## Screening crystals that contain niobium by formation energy

Which of 10 crystals that contain niobium has a formation energy of -2.39 eV/atom, within 0.09 eV/atom? Candidates are calculated one by one with r2SCAN in the unnamed code.

Mean nearest-neighbour distance of the candidates, from earlier calculations:

| candidate | structure | mean nearest-neighbour distance (Å) |
|---|---|---|
| Nb4VN5 | I4/mmm | 2.146 |
| NbWO4 | Cmmm | 1.989 |
| HfNb2CN2 | P-3m1 | 2.208 |
| NbAl2Ni | I-4m2 | 2.678 |
| TiNbCN | P4/mmm | 2.182 |
| NbSiO4 | Cmmm | 1.821 |
| TaNb2VC4 | I-4m2 | 2.182 |
| Ca3NbAs2C | P-6m2 | 2.648 |
| Sr5Ta2Nb2O15 | P-3m1 | 2.055 |
| NbV3C4 | Pm-3m | 2.125 |

Among crystals that contain niobium, earlier results link a larger mean nearest-neighbour distance to a higher formation energy in most cases. The search uses this to pick the next candidate.

1. Starting point NbV3C4, result -0.55 eV/atom.
2. This is too high, so a crystal with a smaller mean nearest-neighbour distance comes next: NbSiO4, whose mean nearest-neighbour distance is 1.821 Å. It gives -2.78 eV/atom.
3. The result is below target, so NbWO4, with a larger mean nearest-neighbour distance of 1.989 Å, is next. It gives -2.35 eV/atom.

This crystal is the one the search was looking for.